### Finding the pressure that gives CuBiSeO (P4/nmm) a set minimum direct gap

Question: at which pressure does the minimum direct gap of CuBiSeO (P4/nmm) reach 1.34 eV, within 0.03 eV? Answered with HSE06 calculations in VASP 6.6.1. Structures were relaxed beforehand with r2SCAN. The available settings are 0, 2.5, 5, 7.5 and 10 GPa, and no runs can be made at other values.

Starting at 0 GPa, the result is 1.20 eV. The first run used a setting at one end of the available range, and its value came out too low. Only settings on one side remain, so the next run uses 2.5 GPa. It gives 1.36 eV.

This meets the target within the tolerance, and no further runs are needed. Exactly 1.34 eV corresponds to about 2.19 GPa, by interpolation.